# Selecting among crystals of space group P2_1 by band gap

The aim is a crystal among 13 crystals of space group P2_1 whose band gap is 1.2 eV, within 0.2 eV. The band gap is obtained with PBEsol in Quantum ESPRESSO for one candidate after another.

The table lists the known mean atomic mass of every candidate.

| candidate | mean atomic mass (u) |
|---|---|
| CoNiSiGe | 54.59 |
| CaLiSiHO4 | 17.51 |
| HfWO4 | 71.05 |
| SnO2 | 50.24 |
| CrWO6 | 41.48 |
| VCoSi2 | 41.51 |
| CaLiGeHO4 | 23.08 |
| CaLiSnHO4 | 28.84 |
| Co4Si3Ge | 49.08 |
| Fe2SiGe | 53.10 |
| AlPO4 | 20.33 |
| Ni4Si3Ge | 48.96 |
| NbInS2O2 | 50.64 |

Earlier data on crystals of space group P2_1 show that the band gap is mostly smaller where the mean atomic mass is higher. This holds for crystals of space group P2_1 and directs the search.

A first calculation for Ni4Si3Ge yields 0.0 eV.

Too low, so the search moves to a lower mean atomic mass. CrWO6, with 41.48 u, gives 1.2 eV.

This crystal meets the target of 1.2 eV, so the search stops here.